We look for the biaxial strain in the (001) plane at which K2NaCl3 (I4/mmm) has a density of 2.118 g/cm³. A deviation of up to 0.007 g/cm³ is accepted. Each run is a PET-MAD-S 1.6 calculation with UPET. Runs can be done at -3, -2, -1 and 0 % and nowhere else. Any answer has to come from one of these settings.

We start at 0 %. The result is 2.032 g/cm³. The last result is too low. The relevant physics is that stretching a crystal usually lowers its density. -1 % lies on the side this suggests. Its result is 2.067 g/cm³. The last two runs suggest, by a straight line, a setting of about -2.5 %. The closest we can use is -2 %. It gives 2.104 g/cm³. The last step went the right way but not far enough. The next run is further on, at -3 %. It gives 2.141 g/cm³. No setting reaches the target of 2.118 g/cm³. The results for -3 % and -2 % lie on either side of it. Neither is within the tolerance. The closest is -2 %, with 2.104 g/cm³. A straight line between the two results reaches the target at about -2.4 %.